Screening of crystals that contain zinc for a given mean nearest-neighbour distance

Task: find which of 12 crystals that contain zinc has a mean nearest-neighbour distance of 2.320 Å, within 0.020 Å. The mean nearest-neighbour distance is calculated for one candidate at a time with PBEsol in GPAW 26.7.0.

The mean atomic mass is already known for all candidates and is listed as follows.

```
candidate   structure  mean atomic mass (u)
Ti4ZnPbC2       P-6m2                    61
MgZnAgSb        F-43m                    80
MgZn2Se3        I-4m2                    65
Zn2CdSn         F-43m                    90
Zn6SeS5          P3m1                    53
MnZn3Te3Se       Amm2                    89
ZnSnTe3           R3m                   113
ZnNiAuPd        F-43m                   107
ZnPt        NiAs type                   130
ZnCdTe2          R-3m                   108
MgSc4ZnSe8      F-43m                    64
MgZnTe2           R3m                    86
```

The choice of candidates follows a trend seen earlier for crystals that contain zinc. Where the mean atomic mass is higher, the mean nearest-neighbour distance is mostly larger as well.

The search begins with MnZn3Te3Se, for which the result is 2.542 Å.

This is too high, so a crystal with a lower mean atomic mass is next: MgZn2Se3, with 65 u. It gives 2.467 Å.

The value exceeds the target. Next is Zn6SeS5, which has a lower mean atomic mass (53 u). Result: 2.328 Å.

That matches the target of 2.320 Å, so this crystal is the one sought. The search is complete after three runs.